There are 12 crystals of space group C2 to choose from, and the aim is a band gap of 6.35 eV, within 0.20 eV. Each candidate's band gap is computed separately at the PBE0 level in the unnamed plane-wave code. The crystal structures had previously been relaxed with PBEsol. The following table lists the known mean atomic mass of all candidates.

<table>
<tr><th>candidate</th><th>mean atomic mass (u)</th></tr>
<tr><td>W2MoSi4Ge2</td><td>80.14</td></tr>
<tr><td>W2MoSi3Ge3</td><td>85.09</td></tr>
<tr><td>Fe2TeSO8F2</td><td>31.24</td></tr>
<tr><td>V2AlGaSe8</td><td>69.20</td></tr>
<tr><td>HfSiO4</td><td>45.10</td></tr>
<tr><td>Mg3ZnSi4O12</td><td>22.13</td></tr>
<tr><td>SiGeO4</td><td>27.45</td></tr>
<tr><td>InTlTe5</td><td>136.74</td></tr>
<tr><td>TiSiO4</td><td>23.32</td></tr>
<tr><td>SnSiO4</td><td>35.13</td></tr>
<tr><td>MgZn3Si4O12</td><td>26.24</td></tr>
<tr><td>W2MoSiGe5</td><td>94.98</td></tr>
</table>

Which candidate to try is decided with reference to crystals of space group C2, for which earlier work shows that a higher mean atomic mass is mostly accompanied by a smaller band gap.

1. The calculation for InTlTe5, the first candidate, yields 1.24 eV.
2. As the result falls short of the target, the next candidate should have a lower mean atomic mass. V2AlGaSe8, with 69.20 u, yields 1.59 eV.
3. To raise the result, a candidate with a lower mean atomic mass is needed, and Mg3ZnSi4O12 (22.13 u) is calculated next, giving 6.78 eV.
4. A straight line through the last two results puts the target at a mean atomic mass of about 26.03 u. Of the remaining candidates, MgZn3Si4O12 comes nearest (26.24 u), and it gives 6.34 eV.

As the value lies within the tolerance of the target, this crystal is the one sought, found after four runs.